Which of 9 films that contain titanium has a work function of 3.01 eV, within 0.07 eV? Work function is calculated one candidate at a time with PBEsol in Quantum ESPRESSO 7.5.

Earlier calculations give the mean nearest-neighbour distance of each candidate:

```
candidate	crystal structure	film	mean nearest-neighbour distance (Å)
TiMoN2(10-10)	P-3m1	7.4 Å	2.067
HfTi3N2(010)	Amm2	7.0 Å	2.051
TiSiGe(010)	C2/c	8.4 Å	2.539
Ti3CN2(010)	Immm	4.2 Å	2.048
ZrTi2N3(010)	Immm	8.7 Å	2.080
HfTi2N3(110)	I4/mmm	6.5 Å	2.063
Ti3CrFe2(110)	–	12 Å, Cr at the surface	2.521
Ti3Cu2(0001)	–	12 Å, Cu at the surface	2.628
Ti2CO(11-20)	R-3m	9.0 Å	2.056
```

Earlier results for films that contain titanium show that those with a larger mean nearest-neighbour distance mostly have a larger work function. This guides the choice.

The first candidate, TiSiGe(010), gives 4.52 eV.

This is too high, so a crystal with a smaller mean nearest-neighbour distance is taken next: TiMoN2(10-10), whose mean nearest-neighbour distance is 2.067 Å. It gives 4.32 eV.

To bring the result down, HfTi3N2(010) was tried, having a smaller mean nearest-neighbour distance of 2.051 Å. It gives 3.66 eV.

The result is too high, so Ti3CN2(010) follows, its mean nearest-neighbour distance smaller at 2.048 Å. Result 3.01 eV.

That meets the target. The search ends with this crystal after four runs.